### In search of the right pressure: the density of VAl3 (I4/mmm)

At which pressure does the density of VAl3 (I4/mmm) come to 3.887 g/cm³, within 0.020 g/cm³? I tried to answer this with PET-MAD-S 1.6 calculations in UPET 0.3.1. The settings available to me were limited to 0, 3, 6 and 12 GPa.

I began with 0 GPa, which gives 3.803 g/cm³. So far the value was too low. It is well established that pressure raises the density, so the next setting to try was 6 GPa, and it gave 3.972 g/cm³.

The linear estimate from the last two runs is about 3.0 GPa. The nearest setting I can use is 3 GPa, which gives 3.890 g/cm³. So 3 GPa does it, giving 3.890 g/cm³. The search needed three runs.